We used VASP with PBE to work out which strain along a shortest lattice vector under uniaxial stress gave WSeS (single layer) a band gap of 1.637 eV, allowing 0.008 eV either way. Only the settings 0, +0.75, +1.5 and +2.25 % are admissible for the calculations.

To begin with we ran at 0 %, and the result was 1.656 eV. That first run, at the outermost setting, gave a value that was too high. Nothing lay past it, so we went the other way to +0.75 %, and the result was 1.617 eV. We ran out of settings without a match. The neighbouring settings 0 % and +0.75 % bracketed 1.637 eV, yet both results missed the tolerance. Of the two, 0 % came closest, at 1.656 eV. Drawing a straight line between them put the target at roughly +0.37 %.